# Screening films that contain germanium by electron affinity

The task is to find, among 8 films that contain germanium, a crystal whose electron affinity is 3.72 eV within 0.10 eV. The calculations use vdW-DF2 in SIESTA. They are done one candidate at a time. Before these calculations, all structures had been relaxed with PBE.

For each candidate, earlier calculations provide the band gap. These values are collected below.

```
candidate	crystal structure	film	band gap (eV)
TiGeO4(010)	Cmmm	9.8 Å	0.608
ZnGeSeC(11-20)	R3m	7.1 Å	0.545
ZnGeN2(11-20)	R3m	6.4 Å	0.698
GeSnS2(010)	Cm	4.0 Å	1.207
SiGe2(100)	I-4m2	8.0 Å, H-capped	1.242
SiGeO4(110)	C222_1	10.2 Å	3.735
SiGe(001)	Pmma	16.8 Å, H-capped	0.937
GeSnO4(010)	Cmmm	13.3 Å	0.628
```

Earlier results on films that contain germanium help here. Where the band gap is larger, the electron affinity is mostly smaller. The next candidate is chosen on this basis.

1. We calculate ZnGeSeC(11-20) first. Its electron affinity is 4.53 eV.
2. Too high. The next choice is GeSnS2(010), whose band gap is larger, at 1.207 eV. Its result is 3.77 eV.

That crystal meets the target of 3.72 eV. The search ends after two runs.